This search looks among 11 crystals of three elements for one with a minimum direct gap of 4.5 eV, within 0.2 eV. Candidates are calculated one by one with HSE06 in VASP 6.6.1. All structures come from an earlier relaxation with PBE.

The following table lists the candidates with their mean atomic mass, known beforehand.

| candidate | structure | mean atomic mass (u) |
|---|---|---|
| Ga4AsP3 | Cm | 55.84 |
| Pb2TeSe | R-3m | 155.24 |
| MgZrN2 | R-3m | 35.89 |
| AlIn2N3 | Cmc2_1 | 49.77 |
| ZrSO | half-Heusler | 46.43 |
| TiSi2O6 | C2/c | 22.23 |
| GePbO4 | Cmmm | 57.30 |
| GaIn2As3 | I-4m2 | 87.35 |
| NaYSe2 | R-3m | 67.46 |
| Ga4B3P7 | Cm | 37.72 |
| TaGaC2 | P6_3mc | 68.67 |

We choose candidates using a trend in earlier results for crystals of three elements. In these, the minimum direct gap is mostly smaller when the mean atomic mass is higher.

First, GePbO4 is calculated. The result is 0.4 eV.

This is under the target. Next is TiSi2O6, with a lower mean atomic mass of 22.23 u. The result is 5.1 eV.

The last two results, on a straight line, put the target near 26.71 u in mean atomic mass. The nearest remaining candidate, MgZrN2 (35.89 u), gives 3.2 eV.

The search ends without a match. From the results so far and the search rule, the wanted crystal should have a mean atomic mass between 22.23 u and 35.89 u. No untried candidate lies in that range. The closest result was that of TiSi2O6, at 5.1 eV.